The aim is to find, among 11 crystals that contain lanthanum, one with a band gap of 1.819 eV (tolerance 0.200 eV). Each candidate is calculated in turn with PBEsol in VASP. The known mean atomic mass of each candidate:

```json
[
  {"candidate": "La2CoGeO6", "structure": "P4/mmm", "mean atomic mass (u)": 50.54},
  {"candidate": "K3LaBr6", "structure": "Fm-3m", "mean atomic mass (u)": 73.56},
  {"candidate": "KLaC2O6", "structure": "C2/m", "mean atomic mass (u)": 29.80},
  {"candidate": "LaNb2InO7", "structure": "I-4m2", "mean atomic mass (u)": 50.14},
  {"candidate": "La2Zn6Ge3", "structure": "P-62m", "mean atomic mass (u)": 80.73},
  {"candidate": "La2SbAs", "structure": "P4/mmm", "mean atomic mass (u)": 118.63},
  {"candidate": "LaLuMgO4", "structure": "I4mm", "mean atomic mass (u)": 57.45},
  {"candidate": "LaSmNi2Rh2", "structure": "Imm2", "mean atomic mass (u)": 102.08},
  {"candidate": "La2TeS2", "structure": "P-3m1", "mean atomic mass (u)": 93.91},
  {"candidate": "LaCrO3", "structure": "R-3c", "mean atomic mass (u)": 47.78},
  {"candidate": "La2AsN", "structure": "P4/nmm", "mean atomic mass (u)": 91.69}
]
```

Among crystals that contain lanthanum, a higher mean atomic mass has mostly gone with a smaller band gap in earlier results. The choice follows this.

First up is K3LaBr6: 3.766 eV. Since the value is too high, we pick La2TeS2 with its higher mean atomic mass (93.91 u) and obtain 1.762 eV. That matches 1.819 eV within tolerance, and this crystal is the one looked for, found after two runs.